A search for band gap among crystals of space group I-4m2

The aim is to find, among 11 crystals of space group I-4m2, one with a band gap of 4.1 eV, give or take 0.2 eV. Candidates are calculated one by one with SCAN in GPAW. The geometries come from an earlier relaxation with PBEsol.

Already known for all candidates is the mean atomic mass, listed below.

| candidate | mean atomic mass (u) |
|---|---|
| ZrHfTi2O8 | 41 |
| Mg2CdS3 | 43 |
| GaSi | 49 |
| NbRuO4 | 43 |
| Sc2GeTe2Se2 | 82 |
| Al3As2P | 44 |
| Al3SbAs2 | 59 |
| ZrHfSi2O8 | 38 |
| GaIn2P3 | 65 |
| Al2InAs3 | 66 |
| Ga2InAs3 | 80 |

Earlier results for crystals of space group I-4m2 show that those with a higher mean atomic mass mostly have a smaller band gap, which helps guide the choice.

Candidate one is Ga2InAs3, and it gives 0.3 eV. The result is below the target. Moving to a lower mean atomic mass, we try Al3As2P (44 u), which gives 1.8 eV. Below target. Next is ZrHfSi2O8, chosen for its lower mean atomic mass (38 u), and it gives 5.4 eV. Joining the last two results with a straight line suggests a mean atomic mass near 40 u. Among those left, ZrHfTi2O8 is nearest with 41 u. It comes out at 4.1 eV. This crystal meets the target, so the search is done.